To identify which of 11 crystals of three elements has an elastic constant C11 of 76 GPa within 10 GPa, we calculate the candidates one at a time with MACE-MPA-0 in MACE 0.3.16.

For each candidate, the mean nearest-neighbour distance is known from earlier calculations and appears in the table below.

| candidate | structure | mean nearest-neighbour distance (Å) |
|---|---|---|
| Sn3PbS4 | R-3m | 2.9365 |
| In4SbP3 | P-43m | 2.6371 |
| Al2Ni3Cu | P-6m2 | 2.3963 |
| CoMoSi4 | P4/mmm | 2.3617 |
| TiCoCu2 | P4mm | 2.4783 |
| Cr3Fe3Sn2 | P-6m2 | 2.4235 |
| Sc10Si3Ge3 | P-62m | 2.7597 |
| HfTiC2 | P4/nmm | 2.1838 |
| TiMn3O6 | R3 | 1.9684 |
| Zr4HfO10 | R-3m | 2.2163 |
| La2Be3As4 | P-6m2 | 2.3902 |

We rely on earlier results for crystals of three elements, in which a larger mean nearest-neighbour distance mostly accompanies a lower elastic constant C11, to select among the candidates. The search begins with Zr4HfO10, which yields 346 GPa. The value exceeds the target, and we choose In4SbP3, whose mean nearest-neighbour distance is larger at 2.6371 Å. It gives 78 GPa. This crystal is the one sought, and the search ends.